Calculations with Tersoff in LAMMPS 22 Jul 2025 are used to find the biaxial strain in the (11-20) plane at which the mean nearest-neighbour distance of Si2Ge (P3m1) comes to 2.351 Å, allowing a deviation of 0.002 Å. The available settings are restricted to -2.4, -1.6, -0.8 and 0 %, and no intermediate values can be computed.

Starting at 0 %, one obtains 2.374 Å. The value obtained so far is too high. Since stretching a crystal usually moves its atoms apart, the next run is made at -0.8 %, which gives 2.362 Å.

A linear estimate from the last two results places the target near -1.53 %. The run is therefore made at -1.6 %, the closest setting available, and yields 2.350 Å. This result agrees with the target of 2.351 Å within the tolerance, and the search ends after three runs.